The question addressed here is the pressure needed for the minimum direct gap of SnS2 (CdI2 type) to reach 2.381 eV within 0.010 eV. It is answered by G0W0@PBE calculations run in ABINIT. The geometries had been optimized with PBE+D3(BJ) prior to the calculations reported here. Calculations are available only at 0, 1.5, 3, 4.5 and 6 GPa.

The search starts at 0 GPa, where the result is 2.590 eV. A value that is too high at the extreme setting of the range leaves only one direction open. The search continued with 3 GPa and obtained 2.377 eV. The value falls within the tolerance, which ends the search after two runs. Interpolation between the runs places the exact value of 2.381 eV at about 2.94 GPa.